## Which of the crystals of three elements reaches a target elastic constant C12

We search 11 crystals of three elements for one with an elastic constant C12 of 45.69 GPa within 5.00 GPa, calculating the elastic constant C12 with HISS in the unnamed code for one candidate at a time.

For each candidate, the volume per atom is known from earlier calculations and appears in the table below.

```
candidate         structure  volume per atom (Å³)
BaMgGa3               I-4m2                 23.62
Mg2Sc6O               Fm-3m                 21.02
ZnCd3Te4               P3m1                 33.20
LiGaSe2               I-42d                 23.04
TiPtGe         half-Heusler                 17.18
CaGeO3     cubic perovskite                 10.21
Mg2Sc6N               Fm-3m                 21.20
TiAlPt2              P4/mmm                 14.52
HfCdN2                 P3m1                 13.46
TaW2Mo              Heusler                 16.07
Y3AlO                 Pm-3m                 20.93
```

In earlier results for crystals of three elements, the elastic constant C12 is mostly lower where the volume per atom is larger. This guides which candidate we examine next.

The first candidate, TiAlPt2, gives 120.55 GPa. Being above the target, this points to a crystal with a larger volume per atom, and LiGaSe2, at 23.04 Å³, yields 26.30 GPa. The straight line through the last two results meets the target at a volume per atom of about 21.29 Å³, so Mg2Sc6N, with 21.20 Å³, comes next. It gives 45.51 GPa. This crystal therefore matches the target of 45.69 GPa, and the search stops after three runs.